Out of 8 crystals that contain selenium, the search looks for one with a transverse speed of sound of 1.66 km/s ± 0.02 km/s. Each candidate is calculated in turn with PBEsol in VASP 6.6.1.

The mean atomic mass, known for all candidates, is given in the table below.

\begin{tabular}{lr}
\hline
candidate & mean atomic mass (u) \\
\hline
Cd5HgSe3S3 (P3m1) & 91.3 \\
NaInCd2Se4 (I-42m) & 84.8 \\
Pt2SeS (P4/mmm) & 125.3 \\
MgCd5Te4Se2 (P3m1) & 104.6 \\
InCuSeS (Pmm2) & 72.3 \\
Hg4TeSe3 (Pmm2) & 145.9 \\
MgSnPbSe3 (P3m1) & 97.9 \\
CdPb3Te2Se2 (R3m) & 143.4 \\
\hline
\end{tabular}

In earlier results for crystals that contain selenium, the transverse speed of sound was mostly lower when the mean atomic mass was higher. This tendency is used to select among the candidates.

The search starts with InCuSeS, which gives 2.12 km/s. As the result exceeds the target, the next candidate should have a higher mean atomic mass. Pt2SeS, with 125.3 u, yields 1.65 km/s. As the result falls within the tolerance, this crystal is the one the search was for.